The question was at which biaxial strain in the (11-20) plane the density of Nb3Ga2W3 (R32) comes to 12.06 g/cm³, within 0.01 g/cm³. I answered it by calculations with CHGNet 0.3.0 in the chgnet package. Runs are possible only at the following settings: 0, +0.5, +1 and +1.5 %.

A first run at +0.5 % gave a value of 12.01 g/cm³.

With the result too low, I relied on the fact that stretching a crystal usually lowers its density. That points towards 0 %, which gave 12.06 g/cm³.

With this result the target is met within the tolerance, after two runs.